The search looks among 14 crystals that contain tin for one with a density of states near the Fermi level of 0.13 states/eV per atom, within 0.02 states/eV per atom. Each candidate is calculated in turn with PBE+D3(BJ) in GPAW.

For each candidate, the mean nearest-neighbour distance was calculated earlier. These values appear below.

```
candidate,structure,mean nearest-neighbour distance (Å)
ZrSnS4,C2/m,2.5559
Sn2Te3Se,P3m1,2.9628
SnTeSe,P-3m1,2.8664
TiSnSe4,C2/m,2.5977
Pt2SnTe6,P-3m1,2.7998
SnC3,Pmm2,1.5888
MoSnS4,Cm,2.4402
TiSnTe4,P3m1,2.8515
ZrSnTe4,P-3m1,2.9158
HfSnSe2S2,C2/m,2.6047
PtSnSe3S,P3m1,2.5864
NbSnS4,P2/m,2.4917
HfSnTe2S2,Pm,2.6574
ZrSnSe4,P2/m,2.6935
```

The search was guided by earlier results for crystals that contain tin. In these, the density of states near the Fermi level is mostly higher where the mean nearest-neighbour distance is larger.

The search begins with MoSnS4, which gives 0.34 states/eV per atom. This is too high. A crystal with a smaller mean nearest-neighbour distance is next. This is SnC3, with a mean nearest-neighbour distance of 1.5888 Å. It gives 0.14 states/eV per atom. This crystal is the one sought. The search needed two runs in total.